## Finding the biaxial strain in the (100) plane at which AlGaInSb3 (Imm2) reaches a target volume per atom

Target: a volume per atom of 29.924 Å³ for AlGaInSb3 (Imm2), with a tolerance of 0.080 Å³. We vary the biaxial strain in the (100) plane and calculate each case with PBEsol in the unnamed plane-wave code. The available runs are at -2, -1, 0, +1 and +2 % only.

The first run, at 0 %, gives 30.689 Å³. The value so far is too high. Since stretching a crystal usually gives it more volume, the next setting to try is -1 %, and it gives 30.283 Å³. Fit a straight line to the last two results and the target lands at roughly -1.9 %. At -2 %, the nearest setting, we get 29.895 Å³. That is inside the tolerance. No further runs are needed.

The table below lists every run described above, in the order they were made.

```
strain (%)  volume per atom (Å³)
0                         30.689
-1                        30.283
-2                        29.895
```